Which of 12 crystals that contain sulfur has a minimum direct gap of 2.15 eV, within 0.08 eV? We calculate the minimum direct gap with WC in Quantum ESPRESSO, one candidate at a time. The geometry of each crystal comes from an earlier relaxation with PBEsol, a separate method.

For every candidate, the mean atomic mass is already known. The table lists it.

\begin{tabular}{lr}
\hline
candidate & mean atomic mass (u) \\
\hline
ScAl2InS6 (R3) & 40.6 \\
Pb2SeS (R-3m) & 131.4 \\
NaTaSO2 (P4/mmm) & 53.6 \\
Pb5Se2S3 (R-3m) & 129.0 \\
InS (Pnnm) & 73.4 \\
Cd5HgSe3S3 (Cm) & 91.3 \\
In2HgS4 (I-4) & 79.8 \\
RbLaS2 (R-3m) & 72.1 \\
Ge2SnSe2S (P3m1) & 75.7 \\
Ag3AsS3 (R3c) & 70.7 \\
Zn2Cd3TeS4 (I-4m2) & 72.4 \\
Zn2SeS (P-4m2) & 60.4 \\
\hline
\end{tabular}

For crystals that contain sulfur, earlier results suggest that a higher mean atomic mass usually goes with a smaller minimum direct gap. This helps us decide which candidate to try. To begin, we take Pb5Se2S3, which gives 0.17 eV. To bring the value up toward the target, we try Zn2SeS, with a lower mean atomic mass of 60.4 u. The result is 1.52 eV. Since the value falls short, we look for a lower mean atomic mass. ScAl2InS6 has 40.6 u, and its result is 2.10 eV. This crystal matches the target closely enough, and the search is complete.